The aim is to identify, among 9 crystals that contain manganese, one with a mean nearest-neighbour distance of 2.3518 Å within 0.0200 Å. The candidates are calculated one after the other with PBEsol in VASP. Values of the mean atomic mass, known beforehand for every candidate, are collected in the following table.

| candidate | structure | mean atomic mass (u) |
|---|---|---|
| MnFe2CoGe2 | P3m1 | 62 |
| TiMnN2 | P6_3/mmc | 33 |
| MnNiPd2 | Pmm2 | 82 |
| MnTl4SnF12 | R-3m | 68 |
| MnReSb8 | P1 | 122 |
| MnNi3Pt4 | P4mm | 126 |
| MnCrGe | P6_3/mmc | 60 |
| MnCoS | P4_2/mmc | 49 |
| MnCoNi2B2 | Cm | 42 |

In earlier results for crystals that contain manganese, the mean nearest-neighbour distance mostly rises with the mean atomic mass, a higher mean atomic mass going with a larger mean nearest-neighbour distance. This trend guides the selection. The calculation is first performed for MnReSb8, yielding a mean nearest-neighbour distance of 2.6004 Å. Since the value exceeds the target, a candidate with a lower mean atomic mass is chosen, namely MnNiPd2 (82 u). The calculation yields 2.5717 Å. To lower the result, a crystal with a lower mean atomic mass is required, and MnCoS, with 49 u, is selected. It gives 2.3615 Å. Since this value lies within the tolerance, the crystal is identified as the one that was sought, three runs having been made in all.